Among 13 crystals that contain ruthenium, we want one whose density of states near the Fermi level is 1.414 states/eV per atom, within 0.040 states/eV per atom. The density of states near the Fermi level comes from r2SCAN+rVV10 calculations in VASP, one crystal at a time. Before these calculations, the structures were relaxed with a different method, r2SCAN.

Below is the mean atomic mass of each candidate. These values are already known.

| candidate | structure | mean atomic mass (u) |
|---|---|---|
| NiRuMo | C2/m | 85 |
| TaNbCo3Ru3 | P-4m2 | 94 |
| SrCaRu2O6 | Imm2 | 43 |
| Ru3W | R-3m | 122 |
| Nb2AgRu | P4/mmm | 99 |
| TaNbCo2Ru2 | Imm2 | 99 |
| PtRu7 | P-6m2 | 113 |
| Ru2P | antifluorite | 78 |
| TiTaCo3Ru3 | P-4m2 | 89 |
| Zr2Ru3MoSi3 | Amm2 | 74 |
| Ti2Ru3MoSi3 | Amm2 | 64 |
| V2Ru3MoSi3 | Amm2 | 65 |
| Sr2ZrRuO6 | P4/mmm | 46 |

For crystals that contain ruthenium, earlier results show that a higher mean atomic mass mostly goes with a higher density of states near the Fermi level. We use this to pick the next candidate.

1. The first candidate is TiTaCo3Ru3. The calculation gives 1.125 states/eV per atom.
2. The result is too low. Next comes a crystal with a higher mean atomic mass. We take PtRu7 (113 u) and get 0.833 states/eV per atom.
3. PtRu7 gives a result further from the target. This contradicts the rule of thumb. Other things besides the mean atomic mass matter. We keep searching. To bring the value up, a crystal with a higher mean atomic mass is chosen: Ru3W, at 122 u. It gives 1.424 states/eV per atom.

So this crystal is the one we wanted. We stop.